For Al2Os (I4/mmm), the biaxial strain in the (001) plane is sought at which the band gap comes to 0.364 eV (within 0.008 eV). Calculations with PBEsol in the unnamed code were used for this. The available settings are limited to -1.6, -0.8, 0, +0.8 and +1.6 %.

The initial run was done at 0 % and yields 0.285 eV.

As the result is too low and the direction is not yet clear from one point, +0.8 % was tried as well. This gives 0.252 eV.

From a straight line through the two most recent results, the target should be met near -1.92 %. The run was made at -1.6 %, the nearest possible setting, giving 0.360 eV.

The target of 0.364 eV is thus met within tolerance, and the search stops here.